This section looks for the biaxial strain in the (0001) plane at which ZnS (P6_3mc) has a minimum direct gap of 1.975 eV. A deviation of 0.020 eV is allowed. The calculations use PBEsol in VASP. The set of possible settings is 0, +1, +2 and +3 %, and no others can be run.

At 0 %, the first run gives 2.091 eV. A value above the target at the end of the range leaves only one direction open. The run with +2 % comes next and gives 1.868 eV.

A straight line through the last two runs reaches the target at about +1.0 %. The nearest available setting is +1 %. It gives 1.985 eV. The target of 1.975 eV is met within the tolerance. The search took three runs.

The runs described so far are listed below. The first run is at the top.

```json
[
  {"strain (%)": 0, "minimum direct gap (eV)": 2.091},
  {"strain (%)": 2, "minimum direct gap (eV)": 1.868},
  {"strain (%)": 1, "minimum direct gap (eV)": 1.985}
]
```